Finding the biaxial strain in its plane that gives BiSb3S6 (single layer) the wanted electron affinity

At what biaxial strain in its plane does BiSb3S6 (single layer) reach an electron affinity of 4.96 eV, within 0.01 eV? To find out, I run calculations with PW91 in VASP 6.6.1. All structures had first been relaxed using LDA. For reference, the settings that can be run are -0.8, 0, +0.8 and +1.6 %. Values in between cannot be computed directly.

Starting at 0 %, the calculation gives 5.07 eV.

This is above the target. To see how the value responds, I run at +0.8 % as well and get 5.16 eV.

From the last two runs, a linear estimate gives −0.98 %. The closest setting available is −0.8 %, and it gives 4.96 eV.

The result is within the tolerance, so no further runs are needed. The search took three runs in total.